Which of 10 crystals of space group P2_1/c reaches a minimum direct gap of 6.26 eV, within 0.20 eV? To answer this, the minimum direct gap is calculated with mTASK in VASP 6.6.1, one candidate after another. Structural relaxation had been performed earlier with HSE06+D3, and the resulting crystal structures were used as they were.

The table below lists the candidates together with their mean atomic mass, which is already known.

\begin{tabular}{lr}
\hline
candidate & mean atomic mass (u) \\
\hline
H3C4S3N & 15 \\
HgH6C2 & 26 \\
ZnH6C2 & 11 \\
TeH4CN2 & 21 \\
MgH6C2 & 6 \\
H2C4SN & 12 \\
SiTe2 & 94 \\
H4SeCN2 & 15 \\
H4CSN2 & 10 \\
H4CN2O & 8 \\
\hline
\end{tabular}

Earlier results for crystals of space group P2_1/c show that those with a higher mean atomic mass mostly have a smaller minimum direct gap, and this trend guides the choice of candidates.

1. The first crystal calculated is SiTe2, which gives 2.44 eV.
2. This falls short of the target, and the search therefore turns to a crystal with a lower mean atomic mass, namely HgH6C2 (26 u). Its result is 6.44 eV.

The search therefore ends with this crystal, which matches the target of 6.26 eV after two runs.